**Tuning the lattice parameter b of Ta2O5 (Pbam) by varying the share of Ta replaced by Nb**

Here it is shown how the share of Ta replaced by Nb can be found at which the lattice parameter b of Ta2O5 (Pbam) equals 12.1144 Å to within 0.0100 Å. Each run is a calculation with r2SCAN in the unnamed plane-wave code. Calculations can be run only at the following settings: 0, 25, 50, 75 and 100 %.

The first run is made at 75 %, and a value of 12.2929 Å is obtained. Here the result lies too high. To find out which way to go, a second run is needed, and it is made at 50 %. A value of 12.2302 Å is obtained. A linear estimate from the last two runs puts the target at about 4 %. Since the nearest setting that can be used is 0 %, the next run is made there. It gives 12.1192 Å. This is within the tolerance, so the search is complete.